The aim is to identify which of 14 crystals that contain cadmium has an effective electron mass of 0.25 mₑ, within 0.02 mₑ. The effective electron mass is calculated for one candidate at a time with PBE+D3(BJ) in CP2K. Earlier calculations provide the minimum direct gap for every candidate, as shown below.

| candidate | structure | minimum direct gap (eV) |
|---|---|---|
| Cd2SeSO8 | Amm2 | 2.222 |
| MgZn2CdTe4 | Cm | 1.096 |
| Cd2PbSe3 | I-4m2 | 0.946 |
| CaCdF4 | P4/nmm | 2.867 |
| ZnCdP2S6 | C2 | 2.377 |
| ZnCdTeSe | Pmm2 | 0.516 |
| Cd6SeS5 | P-4m2 | 0.929 |
| MgZn2CdS4 | Cm | 1.919 |
| ZnCdSe2 | P3m1 | 0.658 |
| GaInCdO4 | R3m | 0.595 |
| Cs2CdPbBr6 | Fm-3m | 2.472 |
| MgCdSn2O6 | R3 | 1.552 |
| MgZn2CdSe4 | Cm | 1.186 |
| Mg2CdCl6 | C2/m | 4.154 |

Among crystals that contain cadmium, a larger minimum direct gap has mostly been found together with a larger effective electron mass in earlier results, and the search is guided accordingly. The search begins with GaInCdO4, giving 0.14 mₑ. Being below the target, the result points to a larger minimum direct gap. For MgZn2CdSe4 (minimum direct gap 1.186 eV), the calculation gave 0.11 mₑ. Contrary to expectation, MgZn2CdSe4 gave a result further from the target, so the minimum direct gap cannot serve as the sole guide. Further candidates are considered. As the last result is too low, MgZn2CdS4, with a larger minimum direct gap (1.919 eV), was calculated next and gave 0.18 mₑ. A linear estimate from the last two points places the target near a minimum direct gap of 2.652 eV. The closest remaining candidate is Cs2CdPbBr6, at 2.472 eV, which yielded 0.26 mₑ. This crystal reproduces 0.25 mₑ within the tolerance and is therefore the one that was looked for.